Which of these 12 crystals of space group R3 reaches a minimum direct gap of 3.2 eV? A miss of up to 0.1 eV is allowed. We compute the minimum direct gap of one candidate after another, using PW91 in FLEUR. The structures were relaxed beforehand with PBE. The table below gives the known mean atomic mass of each candidate.

<table>
<tr><th>candidate</th><th>mean atomic mass (u)</th></tr>
<tr><td>Li2NbBiO6</td><td>41.2</td></tr>
<tr><td>Mg2HfGeO6</td><td>39.6</td></tr>
<tr><td>Al3BiO6</td><td>38.6</td></tr>
<tr><td>AlGa3O6</td><td>33.2</td></tr>
<tr><td>ScGa3O6</td><td>35.0</td></tr>
<tr><td>Li2TaNbO6</td><td>38.4</td></tr>
<tr><td>Mg2SiGeO6</td><td>24.5</td></tr>
<tr><td>LuSc2AlO6</td><td>38.8</td></tr>
<tr><td>AlGaIn2O6</td><td>42.2</td></tr>
<tr><td>Al3GaO6</td><td>24.7</td></tr>
<tr><td>ScAl3O6</td><td>22.2</td></tr>
<tr><td>ScIn3O6</td><td>48.5</td></tr>
</table>

We use a rule from earlier results for crystals of space group R3. A higher mean atomic mass usually comes with a smaller minimum direct gap. This guides the choice. Our first choice is AlGaIn2O6. The calculation gives 2.0 eV. The value falls short. We choose ScGa3O6 next, since its mean atomic mass, 35.0 u, is lower. It gives 3.2 eV. This crystal meets the target of 3.2 eV. The search is complete.